The aim is to find the strain along [100] under uniaxial stress at which the minimum direct gap of BeO (P4_2/mnm) reaches 7.71 eV, to within 0.01 eV. This is determined from calculations with r2SCAN-L in VASP. Results can only be obtained for -3, -2, -1 and 0 %.

At 0 %, the first calculation gives 7.65 eV.

With the first result too low at an end of the range, only one side of the settings was left to try. Setting -2 % came next and yielded 7.73 eV.

The results at -2 % and 0 % bracket the target. A run at -1 %, which lies between them, gives 7.71 eV.

This lies within the tolerance, so the search ends here.